The task is to find the strain along a shortest lattice vector under uniaxial stress at which InS (single layer) has a band gap of 2.29 eV, give or take 0.02 eV. We use r2SCAN+D3(BJ) in GPAW and try one setting after another. Before these calculations, the crystal structures had already been relaxed with a different method, PBEsol. Only 0, +1.5, +3 and +4.5 % are available as settings for the runs, and any answer must be chosen from among them.

The first run is made at 0 % and gives a value of 2.40 eV. Since the first run sat at the edge of the available settings and its value was too high, all remaining candidates lie on one side. Of these, +3 % comes next, and it gives 2.18 eV. A linear estimate from the last two runs points to roughly +1.5 %. The nearest setting we can use is +1.5 %, which gives 2.29 eV. The result lies within the tolerance, which means the search is finished. Reaching 2.29 eV took three runs.